### Searching crystals of 5 elements for a target band gap

Which of 12 crystals of 5 elements has a band gap of 1.50 eV, within 0.20 eV? The band gap is calculated with HSEsol in VASP for one candidate at a time. Before these calculations, all structures were relaxed with PBE.

For all candidates, the mean atomic mass is already available, as listed below.

| candidate | structure | mean atomic mass (u) |
|---|---|---|
| Al3In3SbAs2P3 | Pm | 65.83 |
| KLaTaBiO6 | P4mm | 66.39 |
| BaTiSnPbO6 | Ama2 | 60.71 |
| YScAlInN4 | Cm | 41.46 |
| Zn3Be2Te3SeS | Pm | 70.80 |
| SrMnFeSbO6 | R3 | 41.62 |
| AlGa2In3As4P2 | C222 | 72.71 |
| BaSrTiSnO6 | F-43m | 48.75 |
| NaH6SO6F | R3 | 11.74 |
| LaYScAlO6 | R3 | 39.57 |
| AlIn4AuAs5P | Cm | 90.73 |
| LiGaInCuO4 | P3m1 | 39.88 |

Among crystals of 5 elements, a higher mean atomic mass mostly goes with a smaller value of band gap, according to earlier results. The search makes use of this.

First, KLaTaBiO6 is calculated, giving a band gap of 2.80 eV.

The result lies above the target. The search therefore moves to AlGa2In3As4P2, whose mean atomic mass is higher at 72.71 u, and obtains 0.96 eV.

The last two results, joined by a straight line, point to a mean atomic mass of about 70.86 u. Zn3Be2Te3SeS, with 70.80 u, is the closest remaining candidate and gives 1.46 eV.

The crystal therefore meets the requirement, and no further candidate is examined.